Finding the strain along [110] under uniaxial stress that gives AlIn2As3 (I-4m2) a chosen minimum direct gap

The task is to find the strain along [110] under uniaxial stress that brings the minimum direct gap of AlIn2As3 (I-4m2) to 0.886 eV, within 0.004 eV. Each run is an HSE06@PBE calculation in GPAW 26.7.0. The crystal structures were relaxed beforehand with r2SCAN. Runs are available only at -3, -2, -1 and 0 %.

The first run, at -1 %, gives 0.910 eV.

This value is too high. One run does not show which way to go. So a second run is made at -2 %, and it gives 0.883 eV. That result is close enough to the target of 0.886 eV. The search stops here.